Searching among sheets that contain sulfur for a given electron affinity

The task: find which of 11 sheets that contain sulfur reaches an electron affinity of 4.46 eV, within 0.08 eV, calculating one candidate at a time with r2SCAN+rVV10 in the unnamed code.

Known values of band gap from earlier calculations:

```
candidate           form  band gap (eV)
Hf3SnSe2S6  single layer           0.31
Hf4PtSe2S8  single layer           1.22
Li3Ga2FeS6  single layer           0.97
TiSnS4      single layer           0.37
Li3Ga2InS6  single layer           2.89
Li3ScGa2S6  single layer           2.81
HfS2        single layer           1.63
MnPS3       single layer           0.86
ZrSnS4          2 layers           0.56
SnS         single layer           1.89
AgBP2S6         3 layers           1.39
```

Among sheets that contain sulfur, a larger band gap mostly goes with lower values of electron affinity, according to earlier results. The search uses this. The first result, for Li3Ga2InS6, is 4.36 eV. That is too low, so a crystal with a smaller band gap comes next: Li3ScGa2S6, with 2.81 eV. It gives 4.42 eV. This is the crystal that was looked for, and the search ends.